Search over strain along [100] under uniaxial stress for a set mean nearest-neighbour distance of FeNi (P4/mmm)

The mean nearest-neighbour distance of FeNi (P4/mmm) should come to 2.5058 Å (tolerance 0.0010 Å). The strain along [100] under uniaxial stress is varied, and each setting is calculated with PET-OMat-S in UPET. Runs can be done only at -0.75, 0, +0.75 and +1.5 %.

Beginning with 0 %, the value comes out at 2.5023 Å.
Stretching a crystal usually moves its atoms apart. With the value too low, that points to +0.75 % as the next setting. Result: 2.5058 Å.
This meets the target of 2.5058 Å. Search ends.